Selecting from crystals of space group P-3m1 that contain selenium by minimum direct gap

We seek, among 9 crystals of space group P-3m1 that contain selenium, one with a minimum direct gap of 0.35 eV (tolerance 0.08 eV). Candidates are calculated one by one with LDA in CP2K.

We begin with the volume per atom of each candidate, known from earlier calculations.

```
candidate  volume per atom (Å³)
Mo2Se3S                    19.0
Al2SeS                     22.4
Sc2Ge2Se5                  22.2
Ga2SeS                     22.2
In2SeS                     26.8
Mg3Se2S                    19.2
Mg2Al2Se5                  22.7
GaInSe2                    26.0
Mg3H4Se5                   17.8
```

Earlier results for crystals of space group P-3m1 that contain selenium show that those with a larger volume per atom mostly have a smaller minimum direct gap. This guides the choice. First, Mg2Al2Se5: 1.10 eV. The value is too high. Moving to a larger volume per atom, GaInSe2 (26.0 Å³) gives 0.34 eV. This crystal therefore meets the requirement, which ends the search.